For CrMoS4 (P-6m2), which biaxial strain in the (0001) plane brings the mean nearest-neighbour distance to 2.351 Å, within 0.001 Å? Each trial is a PBE+D3(BJ) calculation in the unnamed code. The available settings are -1.2, 0, +1.2 and +2.4 %. There are no runs at any other setting.

We start at -1.2 %. That gives 2.333 Å.

Current value: too low. The physics says that stretching a crystal usually moves its atoms apart, so the next setting is +1.2 %, and it yields 2.351 Å.

That meets the target of 2.351 Å within the tolerance, which ends the search.